## Matching a prescribed effective electron mass within crystals that contain silicon

Among 11 crystals that contain silicon, one with an effective electron mass of 0.515 mₑ within 0.020 mₑ is sought. Candidates are calculated one after another using PBEsol in the unnamed plane-wave code. The band gap of every candidate is known from earlier calculations and is given in the following table.

| candidate | structure | band gap (eV) |
|---|---|---|
| SiPbO4 | I-4 | 1.87 |
| Li4Mg2SiGeO8 | Pm | 4.21 |
| Si3SnO8 | P1 | 3.66 |
| SiGe3O8 | C2 | 3.74 |
| SiGe5N8 | Cc | 2.69 |
| Si5SnN8 | Pm | 2.94 |
| In2CdSiO6 | R-3 | 1.19 |
| ZnAg2SiS4 | Pmn2_1 | 1.33 |
| HfSiSn2O8 | P2 | 2.45 |
| Cd4SiGeO8 | I-4 | 1.36 |
| SiGeSn2O8 | Imm2 | 1.68 |

The choice of candidates rests on a trend seen in earlier results for crystals that contain silicon, where a larger band gap mostly comes with a larger effective electron mass.

1. HfSiSn2O8 is taken first and gives 0.319 mₑ.
2. The value lies below the target. The search therefore moves to Si3SnO8, with a larger band gap of 3.66 eV, and obtains 0.861 mₑ.
3. A straight line through the last two results places the target at a band gap of about 2.89 eV. Of the remaining candidates, Si5SnN8 comes closest (2.94 eV) and gives 0.510 mₑ.

With its result inside the tolerance, this crystal is the one sought, and no further candidates are examined.